Which biaxial strain in the (0001) plane brings the band gap of Li3N (P6/mmm) to a set value

The task is to find the biaxial strain in the (0001) plane at which the band gap of Li3N (P6/mmm) reaches 1.433 eV, within 0.005 eV. We answer it with r2SCAN calculations in the unnamed code. Calculations are available only at -2, -1, 0, +1 and +2 %, so the answer has to be chosen from among these settings.

The search opens with a run at 0 %, which gives 1.482 eV. The value is above the target, but one run alone does not show the direction, so we try +2 % next and obtain 1.430 eV. With this result inside the tolerance, the search is finished. An interpolation between the runs puts exactly 1.433 eV at roughly +1.88 %.